For WS2 (single layer), we look for the biaxial strain in its plane that brings the maximum zone-centre phonon frequency without LO shift to 431 cm⁻¹, within 1 cm⁻¹. Each setting is calculated with PBE, using SIESTA 5.4.2. Possible runs are restricted to the settings -2, -1, 0, +1 and +2 %.

Starting at +1 %, the value comes out as 416 cm⁻¹.

This is too low, and one run does not show which way to go, so a second run is made at 0 %. It gives 422 cm⁻¹.

The direction was right but the step too small. A run at -1 % gives 428 cm⁻¹.

The change went the right way, so we go on to -2 %. The result is 432 cm⁻¹.

The result falls within the tolerance. No further runs are needed.